At what biaxial strain in the (11-20) plane does the density of SiC (P6_3mc) reach 3.19 g/cm³, within 0.01 g/cm³? We answer this with LDA calculations in SIESTA. We can carry out calculations at -1, 0, +1 and +2 %, and at no other settings.

The run at 0 % comes out at 3.25 g/cm³.

The current value is too high. As stretching a crystal usually lowers its density, +1 % is the sensible next step, and it gives 3.19 g/cm³.

That meets the tolerance, and the search finishes after two runs.